Which biaxial strain in the (110) plane gives CdTe (zinc blende) a density of 5.765 g/cm³, within 0.005 g/cm³? To find out, we calculate the density with AM05+SOC in VASP 6.6.1 at several settings. We can carry out runs at -1.5, -1, -0.5 and 0 % and at no other settings.

The first run, at 0 %, gives 5.731 g/cm³. So far the value is too low. Physics gives a clear hint here: stretching a crystal usually lowers its density. Following that hint, we move to -1 % and obtain 5.796 g/cm³. The last two points, joined by a straight line, reach the target at about -0.52 %. At -0.5 %, the nearest setting, the result is 5.763 g/cm³. That is close enough to the target of 5.765 g/cm³, so we stop.